For Sr3Ru2Br2O5 (I4/mmm), the biaxial strain in the (001) plane is sought at which the in-plane stress equals 2.630 GPa within a tolerance of 0.300 GPa. The calculations use PET-OMAD-S in UPET. At settings other than -3, -1.5, +1.5 and +3 %, no runs could be done.

The first run, at -3 %, gives -4.247 GPa. It is known that more stretching needs more tensile stress. With the current value too low, the search therefore moves to -1.5 %, where the result is -1.212 GPa. By a linear estimate based on the last two runs, the target lies at about +0.4 %. The next run is therefore at +1.5 %, with the result 1.087 GPa. A linear estimate from the last two results places the target near +3.5 %. The run is made at +3 %, the closest available setting, and yields 2.746 GPa. This result is close enough to the target of 2.630 GPa, so the search stops here, after four runs in total.